A search among crystals of space group Fm-3m that contain oxygen for a prescribed maximum zone-centre phonon frequency without LO shift

Calculations with r2SCAN, performed in the unnamed code for one candidate at a time, are used to find which of 11 crystals of space group Fm-3m that contain oxygen has a maximum zone-centre phonon frequency without LO shift of 839.61 cm⁻¹ to within 7.00 cm⁻¹.

For each candidate, the bulk modulus is available from earlier calculations. The values are as follows.

```
candidate  bulk modulus (GPa)
Sr2ZrPbO6                 150
Sr2HfPbO6                 153
Ba2MgTeO6                 126
Ca2SiGeO6                 224
KLaTi2O6                  197
Ca2MgTeO6                 143
TaAlPb2O6                 192
Sr2MgBiO6                 119
Ba2SnPbO6                 125
SrSn2PbO6                 169
K2TaSbO6                  192
```

Earlier results for crystals of space group Fm-3m that contain oxygen show that those with a higher bulk modulus mostly have a higher maximum zone-centre phonon frequency without LO shift. This guides the choice of candidates.

For Ca2SiGeO6, the first candidate, the maximum zone-centre phonon frequency without LO shift comes out as 918.58 cm⁻¹. The value is above the target. A lower bulk modulus is therefore sought, and TaAlPb2O6 (192 GPa) is calculated next, giving 832.82 cm⁻¹. It is thus the crystal that was sought, and the search ends here.